At what share of Se replaced by Te does the lattice parameter a of As2Se3 (single layer) come to 4.14 Å (within 0.01 Å)? To find out, we ran PBEsol calculations in VASP 6.6.1. Only a fixed set of settings is available for runs, namely 0, 16.7, 50 and 100 %.

The first result, at 100 %, is 4.25 Å. With the first run at one end of the range and its value too high, the remaining choices all lie on one side. Running 50 % gives 4.20 Å.

That moved in the right direction, just not far enough. The next run is at 16.7 %, with a result of 4.17 Å. The step helped but did not get us there, so we push on to 0 %, which gives 4.14 Å. That lands within the tolerance, so we are done after four runs.